## Tuning the in-plane stress of SnO2 (rutile) through the biaxial strain in the (001) plane

For SnO2 (rutile), the goal is an in-plane stress of 4.230 GPa, with a tolerance of 0.800 GPa. The setting to vary is the biaxial strain in the (001) plane, and each run is a rigid-ion Morse calculation in LAMMPS 22 Jul 2025. The available runs cover -2, -1, +1 and +2 % and nothing in between.

The first run, at -1 %, gives -4.223 GPa. It is known that more stretching needs more tensile stress. With the current value too low, the search moves to +2 % and obtains 7.595 GPa. The last two results, joined by a straight line, suggest about +1.1 %. At +1 %, the nearest setting on offer, the value is 3.939 GPa. With the target reached within the tolerance, no further runs are needed. In total the search took three runs.